**A mean nearest-neighbour distance target and a screen of crystals of four elements**

Among 11 crystals of four elements, which one reaches a mean nearest-neighbour distance of 2.3963 Å, within 0.0200 Å? Candidates are calculated one by one with LDA in the unnamed code. Already known for every crystal is the mean atomic mass, given in the table below.

| candidate | structure | mean atomic mass (u) |
|---|---|---|
| Zn3BeCd4S8 | Pm | 57 |
| Mg8Te2Se3S3 | P3m1 | 49 |
| CsTiSeS | Pmm2 | 73 |
| Cd2Pb2SeS3 | I4/mmm | 102 |
| Sr2HfPbO6 | I4/m | 66 |
| Sr2RuPbO6 | P4/mmm | 58 |
| ZrHfSi2O8 | I-4m2 | 38 |
| HfCd2SnO6 | C2/m | 62 |
| NbRe3Se2S6 | P3m1 | 83 |
| Ru2PS2Br | P2_1 | 63 |
| SrSc2NbO6 | R32 | 37 |

Earlier results for crystals of four elements show that those with a higher mean atomic mass mostly have a larger mean nearest-neighbour distance, which helps guide the choice.

The first candidate is SrSc2NbO6, and its mean nearest-neighbour distance comes out as 1.9897 Å. The value falls short, so the choice falls on HfCd2SnO6, which has a higher mean atomic mass of 62 u. It gives 2.0630 Å. That is too low, so a crystal with a higher mean atomic mass comes next: NbRe3Se2S6, whose mean atomic mass is 83 u. It gives 2.4064 Å. Close enough: this is the crystal that was wanted.